### Screening films that contain boron by electron affinity

We look for a crystal among 10 films that contain boron whose electron affinity is 2.971 eV, within 0.080 eV. The electron affinity is calculated with PBEsol, using GPAW 26.7.0, for one candidate after the other. We start from the band gap of each candidate, which earlier calculations have already provided:

| candidate | crystal structure | film | band gap (eV) |
|---|---|---|---|
| GaInBAs3(11-20) | P3m1 | 7.8 Å | 0.710 |
| B3PN2(11-20) | P3m1 | 6.9 Å | 0.177 |
| BP(110) | zinc blende | 9.6 Å | 0.394 |
| Al2InB3N6(11-20) | – | 9 Å, In at the surface | 0.848 |
| GaBSbAs(11-20) | R3m | 7.7 Å | 0.545 |
| AlGaBSb3(11-20) | P3m1 | 8.3 Å | 0.433 |
| B4PN3(11-20) | P3m1 | 5.4 Å | 1.013 |
| Al3B5Sb2N10(11-20) | – | 7 Å, Sb at the surface | 1.958 |
| ScBN2(11-20) | P3m1 | 9.1 Å | 1.117 |
| GaCu2BSe4(100) | I-4 | 10.8 Å | 0.228 |

Among films that contain boron, earlier results suggest that the electron affinity is mostly smaller when the band gap is larger. The search makes use of this trend.

For AlGaBSb3(11-20), the first candidate, the calculated electron affinity is 4.286 eV. The value lies above the target. We therefore choose a crystal with a larger band gap, namely B4PN3(11-20) (1.013 eV), which gives 4.168 eV. Since the result is above the target, we look for a larger band gap. Al3B5Sb2N10(11-20), at 1.958 eV, gives 2.983 eV. With a result this close to 2.971 eV, this crystal is the answer, found after three runs.